The aim is to find the biaxial strain in the (0001) plane at which the mean nearest-neighbour distance of BiSe (P-3m1) reaches 2.9320 Å, within 0.0006 Å. Calculations with SevenNet-l3i5+D3(BJ) in SevenNet 0.13.0 answer this. The available runs cover the settings -2.4, -1.6, -0.8 and 0 %. No other setting can be run.

A first calculation is made at 0 %. It yields 2.9356 Å. The last result was too high. The correction follows from the fact that stretching a crystal usually moves its atoms apart. The next run was made at -1.6 %. This gave 2.9278 Å. A straight line through the last two runs reaches the target at about -0.74 %. The nearest available setting is -0.8 %, which gives 2.9316 Å. With this result, the target of 2.9320 Å is met within the tolerance. The search is complete.